## Finding a suitable density among crystals of space group P3m1

Which of 15 crystals of space group P3m1 has a density of 4.780 g/cm³, within 0.200 g/cm³? The density was calculated for one candidate at a time with PET-OMat-S in UPET.

The table below lists the mean atomic mass of each candidate, which is already known.

\begin{tabular}{lr}
\hline
candidate & mean atomic mass (u) \\
\hline
Be3Cd3TeS5 & 54.35 \\
MoSi2C3 & 31.36 \\
ZrNb3Mo2C3 & 66.43 \\
ZrWMo4N6 & 61.91 \\
Ti2Fe8WMo & 68.52 \\
MgZnAsCl & 50.01 \\
Co2CuAg & 72.32 \\
NiPdRuSi6 & 48.30 \\
LuCuBrN & 83.11 \\
NbSnPbC & 107.71 \\
Ti2NiCN2 & 32.41 \\
In2Pd2Bi & 130.29 \\
Co4Cu3 & 60.91 \\
Ti2Nb3CrN6 & 42.54 \\
MgPb5Te3Se3 & 140.00 \\
\hline
\end{tabular}

For crystals of space group P3m1, earlier results indicate that the density is mostly higher where the mean atomic mass is higher. The choice of candidates follows this tendency.

The first candidate is LuCuBrN, whose density comes out as 7.413 g/cm³. The value lies above the target. Ti2Nb3CrN6, whose mean atomic mass is lower at 42.54 u, is therefore calculated next and gives 6.949 g/cm³. As the result exceeds the target, the search moves to a lower mean atomic mass. The next candidate, MoSi2C3 (31.36 u), yields 4.642 g/cm³. This crystal meets the target within the tolerance and is the one sought.